Share of Zn replaced by Cd required for a target lattice parameter c in Zn4TeSe2S (P-42m)

A target lattice parameter c of 6.009 Å, with a tolerance of 0.020 Å, is set for Zn4TeSe2S (P-42m). The required share of Zn replaced by Cd is located by calculations with PBEsol in VASP 6.6.1. Runs are restricted to 0, 25, 50, 75 and 100 %.

A value of 5.682 Å results from the initial run at 0 %. The first run was made at one end of the available settings, and its value was too low. Only settings on one side remain, so 25 % was run next. It gave 5.795 Å. A linear estimate from the last two runs places the target at about 72 %. The run is made at 75 %, the nearest available setting, and gives 6.017 Å. This is within the tolerance, and the search ends after three runs.